This search runs through 12 crystals of space group C2 that contain oxygen one by one. It stops at a mean nearest-neighbour distance of 2.0408 Å, within 0.0200 Å. All calculations use PET-OMat-S in UPET 0.3.1.

Below, each candidate appears with its known mean atomic mass.

```
candidate     mean atomic mass (u)
HfSi2O6                      36.74
SiSn2CO8                     33.79
LuYSi2O7                     39.28
Na2HfWO6                     50.43
BaSr2Sn3O6                   63.72
Li2AlInW4O16                 47.79
V4WMoO16                     33.62
ZrSi2O6                      27.04
LiGaAs2O7                    30.77
TiSi2O6                      22.23
SiGeO4                       27.45
Si2GeO6                      24.98
```

Earlier results cover crystals of space group C2 that contain oxygen. In these, the mean nearest-neighbour distance is mostly larger where the mean atomic mass is higher. The search uses this as a guide.

1. The search starts with SiGeO4. The result is 1.6574 Å.
2. The value lies below the target. A candidate with a higher mean atomic mass is needed. Na2HfWO6, at 50.43 u, gives 2.0504 Å.

This is the crystal that was looked for. The search took two runs.